Among 10 crystals of four elements, one with a maximum zone-centre phonon frequency without LO shift of 174.15 cm⁻¹ is sought. The tolerance is 20.00 cm⁻¹. Calculations run one by one with UPET 0.3.1 and PET-OMat-S. The table below lists one value per candidate. That value is the volume per atom, taken from earlier calculations.

| candidate | structure | volume per atom (Å³) |
|---|---|---|
| ZrNb2GeO8 | Pmm2 | 11.24 |
| MnNi4Pd2Pt | P4mm | 12.93 |
| In2Au2SnSb | R3m | 25.85 |
| TaWMoP3 | R3 | 15.01 |
| ZnSn2Te2Se | P3m1 | 29.83 |
| ScGaBi2O6 | R3 | 13.30 |
| Mg2CdCu3O6 | P3m1 | 10.26 |
| CoPt5Si2Ge | Amm2 | 14.69 |
| SrCaCu2Sb2 | P-3m1 | 24.91 |
| Ti4CrFe2Ni | R3m | 13.20 |

Earlier results for crystals of four elements show a trend. Those with a larger volume per atom mostly have a lower maximum zone-centre phonon frequency without LO shift. This guides the choice of candidate.

The first candidate is CoPt5Si2Ge. Its maximum zone-centre phonon frequency without LO shift comes out as 409.48 cm⁻¹. The target is lower. Hence SrCaCu2Sb2 is tried, whose volume per atom is larger at 24.91 Å³. Its value is 184.76 cm⁻¹. This result meets the target of 174.15 cm⁻¹. The search ends with this crystal.